Finding a crystal with the right mean nearest-neighbour distance among crystals that contain palladium

The task is to pick, from 13 crystals that contain palladium, the one whose mean nearest-neighbour distance is 2.594 Å within 0.020 Å. We work through the candidates one by one, using PBEsol in Quantum ESPRESSO.

Each candidate's mean atomic mass is known in advance and appears in the table.

| candidate | mean atomic mass (u) |
|---|---|
| CoPdGe2 (Pmn2_1) | 78 |
| Ti3CoPd2Ge3 (Amm2) | 70 |
| Ni6PdPt (P4/mmm) | 82 |
| MnFeCo3Pd3 (R-3m) | 76 |
| Au3PdSn4 (P-3m1) | 147 |
| LiTiAlPd (F-43m) | 47 |
| CoCuPd (P-3m1) | 76 |
| PdTeSe (P3m1) | 104 |
| MnFePd3Pt3 (Amm2) | 127 |
| Hf2ZnPd (P4/mmm) | 132 |
| Co3Pd (P-6m2) | 71 |
| Fe2Co3Ni3Pd (P31m) | 63 |
| NiPdSi2 (P2_1) | 55 |

Earlier results for crystals that contain palladium show that those with a higher mean atomic mass mostly have a larger mean nearest-neighbour distance. We can use this to guide our choice. The first candidate is MnFePd3Pt3, and its mean nearest-neighbour distance comes out as 2.707 Å. Too high. The next candidate should have a lower mean atomic mass, so we take PdTeSe, at 104 u, and get 2.604 Å. This crystal matches the target closely enough, and the search is complete.